Goal: a density of 6.586 g/cm³ for Sn2Sb2Te5 (R3m), within 0.010 g/cm³, by varying the biaxial strain in the (0001) plane. All runs use LDA in CP2K. Only the settings -1, 0, +1 and +2 % are available for runs.

Run 1 at 0 %: 6.521 g/cm³. The current value is too low. Since stretching a crystal usually lowers its density, the next run uses -1 %, which gives 6.586 g/cm³. With this result inside the tolerance, the search for 6.586 g/cm³ is complete.